**Data on SrAlSiH (P3m1): share of Sr replaced by Ba and the resulting density**

The density of SrAlSiH (P3m1) is to be brought to 3.953 g/cm³, within 0.030 g/cm³, by adjusting the share of Sr replaced by Ba. Each setting is calculated with PBEsol using Quantum ESPRESSO 7.5. Calculations are available only at the following settings: 0, 33.3, 66.7 and 100 %.

A first calculation at 0 % gives 3.250 g/cm³.

The search proceeds to 33.3 % and obtains 3.492 g/cm³. This follows from the first run, made at the edge of the range, having returned too low a value, which left only one side to explore.

Drawing a straight line through the last two results gives about 97 % for the target. The run is made at 100 %, the nearest available setting, and yields 3.945 g/cm³.

This value is acceptable, being within the tolerance, and the search concludes with three runs in all.